Target maximum atomic orbital moment: candidates among crystals that contain vanadium

We search 14 crystals that contain vanadium for a maximum atomic orbital moment of 0.047 μB, allowing 0.002 μB. The maximum atomic orbital moment of each candidate is computed separately with PBEsol+SOC in VASP 6.6.1. All crystals entered the calculations in structures previously relaxed with PBEsol. For each candidate, the maximum atomic spin moment is known from earlier calculations and is shown below.

| candidate | max. spin moment of an atom (μB) |
|---|---|
| MgVO2 (C2/m) | 2.160 |
| VO2 (rutile) | 1.012 |
| Ti3VS6 (R-3) | 1.485 |
| VAu2 (Immm) | 1.488 |
| MgVO3 (Cmcm) | 0.992 |
| VCo2 (Immm) | 0.769 |
| VPd3 (I4/mmm) | 0.356 |
| VZnO3 (Cmcm) | 0.994 |
| SrVNiAs2 (I-4m2) | 1.089 |
| MgV2ZnO6 (Amm2) | 1.007 |
| Zr2HfVS8 (C222) | 1.018 |
| VZn3 (Fmmm) | 1.990 |
| V2Zn3Al3 (C222) | 0.582 |
| V2Zn5Al (C222) | 1.760 |

Among crystals that contain vanadium, a larger maximum atomic spin moment has mostly gone with a larger maximum atomic orbital moment in earlier results, and the search uses this as a guide.

1. The first result, for Zr2HfVS8, is 0.035 μB.
2. The value is short of the target, so we pick Ti3VS6, whose maximum atomic spin moment is larger at 1.485 μB. The calculation gives 0.032 μB.
3. With Ti3VS6, the result moved away from the target despite its maximum atomic spin moment. The maximum atomic spin moment is therefore not all that counts, and we continue. Since the value is below the target, we turn to VZn3, with a larger maximum atomic spin moment of 1.990 μB. It returns 0.046 μB.

The result is close enough to 0.047 μB, and this crystal completes the search.